# Screening of crystals of the CdI2 type for a target Young's modulus

The task was to find which of 13 crystals of the CdI2 type had a Young's modulus of 53.96 GPa, within 3.00 GPa. The Young's modulus was calculated with rVV10 in the unnamed code for one candidate at a time. From earlier calculations, the mean nearest-neighbour distance of every candidate was already known. These values are listed below.

```
candidate	mean nearest-neighbour distance (Å)
ZrSe2	2.724
ZrTe2	2.937
SiS2	2.336
PtS2	2.434
MgCl2	2.522
SiSe2	2.511
VCl2	2.505
MoTe2	2.780
CoCl2	2.455
SiO2	1.814
NiO2	1.896
PtSe2	2.572
SnCl2	2.898
```

Earlier results showed a trend for crystals of the CdI2 type: those with a larger mean nearest-neighbour distance mostly had a lower Young's modulus. This guided which candidate was tried. The first candidate was SiSe2, with a calculated Young's modulus of 60.04 GPa. Because the result was too high, the search turned to a larger mean nearest-neighbour distance. PtSe2, with a mean nearest-neighbour distance of 2.572 Å, gave 79.12 GPa. With PtSe2, the value moved away from the target instead of toward it. This showed that the mean nearest-neighbour distance alone did not decide the result, and the search was continued. To bring the value down, a candidate with a larger mean nearest-neighbour distance was needed. The choice was SnCl2, at 2.898 Å, and its result was 21.71 GPa. A straight line through the last two results put the target at a mean nearest-neighbour distance of about 2.715 Å. Of the remaining candidates, ZrSe2 came closest, with 2.724 Å, and it gave 55.91 GPa. This matched the target of 53.96 GPa, and the search was stopped.